# Finding the strain along [001] under uniaxial stress that gives SiGe2Sn3N8 (C2/m) a desired volume per atom

At which strain along [001] under uniaxial stress does the volume per atom of SiGe2Sn3N8 (C2/m) come to 11.353 Å³, within 0.010 Å³? We settle this by calculations with PBEsol in VASP. Calculations are available only at the following settings: -1, 0, +1 and +2 %.

A first calculation at 0 % yields 11.267 Å³.

With the result too low, we can rely on a simple physical fact: stretching a crystal usually gives it more volume. The setting that this suggests next is +2 %, and it gives 11.383 Å³.

With the target enclosed by the results at 0 % and +2 %, we choose +1 % between them and obtain 11.326 Å³.

No available setting reaches the target of 11.353 Å³ within the tolerance. The neighbouring settings +1 % and +2 % give results on either side of the target, but both fall outside it. The closest is +1 %, with 11.326 Å³. A straight line between the two results would reach the target at about +1.5 %.